Among 11 films that contain nitrogen, I wanted to find one with a minimum direct gap of 0.6 eV, allowing 0.1 eV. Rather than calculating all of them, I computed the minimum direct gap with PBEsol in the unnamed plane-wave code for one candidate after another.

The table below gives the mean nearest-neighbour distance for each candidate, as obtained in earlier calculations.

| candidate | crystal structure | film | mean nearest-neighbour distance (Å) |
|---|---|---|---|
| Sc2AlInN4(010) | Cm | 4.7 Å | 1.99 |
| In3AsPN(11-20) | P3m1 | 8.0 Å | 2.34 |
| MgGa2SiN4(100) | I-42m | 11.4 Å | 1.82 |
| Al2In2P3N(11-20) | P3m1 | 9.6 Å | 2.26 |
| ScAlGaN3(11-20) | P3m1 | 6.4 Å | 1.89 |
| YScInN3(11-20) | P3m1 | 10.0 Å | 2.17 |
| In4As2PN(11-20) | R3m | 6.1 Å | 2.41 |
| Sc4AlN5(100) | I4/m | 3.5 Å | 2.04 |
| MgCN2(11-20) | P6_3/mmc | 6.5 Å | 1.44 |
| Al3InN4(11-20) | P3m1 | 6.4 Å | 1.86 |
| ScAlIn2N4(010) | Cm | 6.8 Å | 1.95 |

Earlier results for films that contain nitrogen show that those with a larger mean nearest-neighbour distance mostly have a smaller minimum direct gap. I use this to guide the choice of the next candidate.

A first calculation, for ScAlIn2N4(010), gives 1.4 eV. The result is above the target. Moving to a larger mean nearest-neighbour distance, I took YScInN3(11-20), at 2.17 Å, which gives 1.0 eV. A linear estimate from the last two results places the target near a mean nearest-neighbour distance of 2.39 Å. The closest remaining candidate is In4As2PN(11-20) (2.41 Å), which gives 0.7 eV. This is the crystal I was looking for, so the search ends here, after three runs.